Search over strain along [010] under uniaxial stress for a specified mean nearest-neighbour distance of TaW3Mo2 (Cm)

For TaW3Mo2 (Cm), the strain along [010] under uniaxial stress is sought at which the mean nearest-neighbour distance equals 2.705 Å to within 0.002 Å. The mean nearest-neighbour distance is calculated with r2SCAN using VASP. It should be recorded that runs were possible at -3, -2, -1 and 0 % and at no other settings.

At 0 %, the result was 2.744 Å. Given that stretching a crystal usually moves its atoms apart, a value that is too high indicates on which side the next setting should lie. Accordingly, -2 % was chosen and gave 2.721 Å.

A linear estimate from the last two results places the target near -3.4 %. The run at -3 %, the closest setting available, gave 2.706 Å. This result falls within the accepted tolerance around the target of 2.705 Å. No further setting was tested.